For Ba2NbFeO6 (P4/mmm), the biaxial strain in the (001) plane required to bring the volume per atom to 14.191 Å³, within 0.020 Å³, was established by a series of MACE-MPA-0 calculations with MACE 0.3.16. The search is limited to the values -0.75, 0, +0.75 and +1.5 %, at which calculations can be performed.

A value of 13.981 Å³ resulted from the initial run at 0 %.

The value obtained so far was too low. Since stretching a crystal usually gives it more volume, the search moved to +0.75 %, which gave 14.089 Å³.

From a straight line through the two most recent points, the target is expected at about +1.46 %. The run at +1.5 %, the nearest available setting, yielded 14.202 Å³.

The deviation from the target of 14.191 Å³ is smaller than the tolerance, and the search was stopped at this point.

A complete list of the runs, given in the order of execution, is provided in the table below.

```
strain (%)  volume per atom (Å³)
0                         13.981
0.75                      14.089
1.5                       14.202
```